**Matching a desired electron affinity across films with (11-20) faces**

Calculations with VASP at the PBE level are applied to 8 films with (11-20) faces, one at a time, to find a crystal whose electron affinity is 3.88 eV within 0.03 eV. The geometries entering these calculations stem from an earlier relaxation with PBEsol. As a starting point, the band gap of every candidate is available from earlier calculations, and these values are given in the following table.

| candidate | crystal structure | film | band gap (eV) |
|---|---|---|---|
| Al2O3(11-20) | R-3c | 7.2 Å | 3.247 |
| AgHF2(11-20) | R-3m | 3.7 Å | 2.527 |
| Pb2TeSe(11-20) | R-3m | 8.9 Å | 0.944 |
| CdHg2S3(11-20) | P3m1 | 6.2 Å | 1.159 |
| Al2GaAs3(11-20) | P3m1 | 10.0 Å | 0.732 |
| CdSe(11-20) | wurtzite | 6.5 Å | 1.817 |
| Li2NbBiO6(11-20) | R-3 | 7.8 Å | 1.081 |
| MgTiO3(11-20) | R-3 | 10.1 Å | 2.950 |

Since earlier results for films with (11-20) faces show that those with a larger band gap mostly have a smaller electron affinity, the band gap of each candidate offered a guide to where its electron affinity would lie.

Beginning with Al2O3(11-20), one obtains an electron affinity of 3.67 eV.

The value lies below the target, which points to a candidate whose band gap is smaller. For MgTiO3(11-20), with 2.950 eV, the result is 3.89 eV.

The crystal thus satisfies the requirement, and the search concluded after two runs.